# Finding the biaxial strain in the (0001) plane that gives SiGe (P3m1) a chosen volume per atom

For SiGe (P3m1) we are looking for the biaxial strain in the (0001) plane that gives a volume per atom of 21.88 Å³, with a tolerance of 0.08 Å³. The calculations use PET-MAD-S 1.6 in UPET 0.3.1. Keep in mind that runs are possible only at 0, +1.5, +3 and +4.5 %, and at no other setting.

A first run at 0 % gives 21.41 Å³. The result is too low. It helps to recall that stretching a crystal usually gives it more volume. Following that, we try +1.5 %, which gives 21.91 Å³. That falls within the tolerance, so we are done.